At which strain along [11-20] under uniaxial stress does the density of Ba2SrTi3O9 (P-3m1) come to 5.683 g/cm³, within 0.006 g/cm³? I settle this with PBE calculations in VASP. The set of settings I can compute is fixed to -3, -2, -1 and 0 %, and no other setting can be checked.

The first run, at 0 %, gives 5.606 g/cm³. The result so far is too low. Since stretching a crystal usually lowers its density, I move to -2 %, which gives 5.666 g/cm³. From a straight line through the last two results, I expect the target near -2.6 %. At -3 %, the nearest setting I can use, the result is 5.696 g/cm³. Result of the search: no setting qualifies. The target of 5.683 g/cm³ sits between the values from -3 % and -2 %, two neighbouring settings, and both miss the tolerance. The best I have is -3 %, at 5.696 g/cm³. A straight line through both results crosses 5.683 g/cm³ at about -2.6 %.